Among 11 crystals that contain germanium, one with a minimum direct gap of 0.95 eV within 0.20 eV is searched for. Each candidate is calculated in turn with HSE06 using VASP. All structures had been relaxed with r2SCAN before the values were calculated.

The mean atomic mass, already known for each candidate, is listed below.

| candidate | structure | mean atomic mass (u) |
|---|---|---|
| Ge5Te3Se2 | R-3m | 90.4 |
| GeO2 | P6_222 | 34.9 |
| ZrTi2GeO8 | Cm | 32.3 |
| MgGeP2 | Pna2_1 | 39.7 |
| CsGeBr3 | cubic perovskite | 89.1 |
| In2CdGeAs4 | I-42m | 89.3 |
| SiGe9 | I-4m2 | 68.2 |
| Ge3Te2Se | I4/mmm | 92.0 |
| Cu4SiGeS6 | P1 | 45.6 |
| Sc3Ge2BiTe8 | Pm | 107.9 |
| Cs3AuGe4 | Pmmn | 110.8 |

In choosing among the candidates, use is made of the observation that, for crystals that contain germanium, a higher mean atomic mass mostly goes with a smaller minimum direct gap.

For Ge5Te3Se2, the first candidate, the minimum direct gap comes out as 0.55 eV. Too low. A lower mean atomic mass is chosen next, that of CsGeBr3 (89.1 u), which yields 1.04 eV. The crystal sought is thus identified after two runs.